## Log: screening crystals of space group C2 by formation energy

I am searching 11 crystals of space group C2 for a formation energy of 0.223 eV/atom, within 0.050 eV/atom, calculating one candidate at a time with LDA in SIESTA. Listing the mean nearest-neighbour distance of each candidate, taken from calculations done before:

| candidate | mean nearest-neighbour distance (Å) |
|---|---|
| Al2GaIn2As5 | 2.481 |
| AgMoP2Se6 | 2.327 |
| TaNbCN | 2.212 |
| Ta3Nb3PN5 | 2.190 |
| Ti2CuW3 | 2.595 |
| Te8Se | 2.881 |
| Al3In2As5 | 2.481 |
| Si8Ge2SnC | 2.210 |
| Ga3In2As5 | 2.482 |
| In2CuAuTe2Se2 | 2.524 |
| SiGe3Sn2N8 | 1.841 |

Earlier results for crystals of space group C2 show that those with a larger mean nearest-neighbour distance mostly have a higher formation energy. I use this to choose the next candidate.

1. First run: In2CuAuTe2Se2, with a formation energy of -0.163 eV/atom.
2. To bring the value up I chose Ti2CuW3, whose mean nearest-neighbour distance of 2.595 Å is larger. Its result is 0.205 eV/atom.

This is within tolerance, so the search ends here after two runs.